To find the share of S replaced by Te that brings the effective electron mass of Ga8Se5S3 (single layer) to 0.308 mₑ within 0.020 mₑ, runs with MS2 in GPAW are made at several settings. The structures used here had been relaxed beforehand with r2SCAN. Runs could be performed at 0, 33.3, 66.7 and 100 % and at no other settings.

Starting at 100 %, the value obtained is 0.198 mₑ. With the first run placed at the extreme end of the range and its result too low, the search could only move in one direction. 33.3 % was therefore tried next, giving 0.263 mₑ. Further along, at 0 %, the value becomes 0.362 mₑ, the previous step having been too short. No setting met the target. The neighbouring settings 0 % and 33.3 % bracket the target of 0.308 mₑ, but neither result falls within the tolerance. The closer of the two is 33.3 %, with 0.263 mₑ, and a straight line between the two results reaches the target at about 18 %.